Here I looked for the strain along [001] under uniaxial stress that gives GaIn3Se4 (Cmmm) a volume per atom of 25.52 Å³, allowing a deviation of 0.02 Å³. All runs used MACE-MPA-0 in MACE 0.3.16. Keep in mind that we can only run the calculations at -1.5, 0, +1.5 and +3 %, so the answer has to be one of those settings.

A first run at 0 % gives 25.40 Å³. The current result is too low, and stretching a crystal usually gives it more volume. Putting those two together, the next setting to try was +1.5 %. It gave 25.52 Å³. Since this is within the tolerance, the search is finished, with two runs in total.